### Ti3SbO2 (P-3m1): setting the lattice parameter c through the choice of pressure

The aim was a lattice parameter c of 9.09 Å for Ti3SbO2 (P-3m1), to within 0.01 Å, by adjusting the pressure. The calculations used LDA+U in the unnamed plane-wave code. The available settings are limited to 0, 3, 6, 9 and 12 GPa, so the answer has to be taken from among these.

At 0 GPa, the calculation gives 9.22 Å. At this point the result is too high. It is known that pressure usually shortens the lattice parameters, so the search moves to 6 GPa. This gives 9.13 Å. A straight line through the last two runs reaches the target at about 8.7 GPa. The nearest available setting is 9 GPa, which gave 9.09 Å. With the result inside the tolerance, the search stops at this point.

The full set of runs, in the order in which they were carried out, is given below.

```
pressure (GPa),c (Å)
0,9.22
6,9.13
9,9.09
```